The question is at which share of Li replaced by Na the density of LiC (Immm) reaches 1.57 g/cm³, within 0.02 g/cm³. Calculations with PBE in SIESTA answer it. Calculations are available only at 0, 25, 50, 75 and 100 %.

The search starts at 0 %, which gives 1.32 g/cm³.

The first run, at the extreme end of the available settings, gives a value below the target, so only the settings on one side remain. The next is 25 %, which gives 1.40 g/cm³.

By a linear estimate from the last two runs, the target lies at about 78 %. The nearest setting, 75 %, yields 1.54 g/cm³.

The target lies further on, and the run at 100 % yields 1.62 g/cm³.

Between the neighbouring settings 75 % and 100 % the value passes through the target of 1.57 g/cm³, but neither result is within the tolerance. Of the two, 75 % comes closest, with 1.54 g/cm³. Interpolating linearly, the target would be reached near 84 %.

All runs are collected in the table below, in chronological order.

```
share replaced (%)  density (g/cm³)
0                              1.32
25                             1.40
75                             1.54
100                            1.62
```